# Looking through films that contain nitrogen for a suitable ionisation energy

There are 10 films that contain nitrogen to choose from, and the one wanted has an ionisation energy of 5.413 eV, to within 0.080 eV. Its ionisation energy is found by calculations with PBE in the unnamed plane-wave code, done for one candidate after another. The band gap of each candidate is already known from earlier calculations and is listed in the table below.

```
candidate       crystal structure    film  band gap (eV)
GaIn3N4(010)                   Cm   3.5 Å            1.2
BN(11-20)                wurtzite   5.1 Å            3.9
ScAlIn2N4(010)                 Cm   5.2 Å            0.7
GaInAsN(11-20)                R3m   5.7 Å            0.3
In4As2PN(010)                  Cm   8.3 Å            0.8
InBPN(11-20)                 P3m1   5.1 Å            0.4
Sc2InN3(10-10)              P-3m1  11.1 Å            0.3
Sc2AlN3(110)               I4/mmm   8.8 Å            0.8
Al2PN(11-20)                 P3m1   5.2 Å            1.4
ZrTiN2O(010)                   Cc   5.4 Å            1.9
```

The choice of candidates was guided by a trend seen in earlier results for films that contain nitrogen: those with a larger band gap mostly have a higher ionisation energy. Sc2InN3(10-10) is calculated first, with a result of 3.737 eV. Since the result is below the target, a crystal with a larger band gap is chosen next. This is ZrTiN2O(010), whose band gap is 1.9 eV, and it gives 5.699 eV. The last two results give a straight line. The target lies at a band gap of about 1.7 eV. Of the candidates left, Al2PN(11-20) is closest (1.4 eV). It gives 5.383 eV. With this value inside the tolerance, this crystal is the one that was looked for.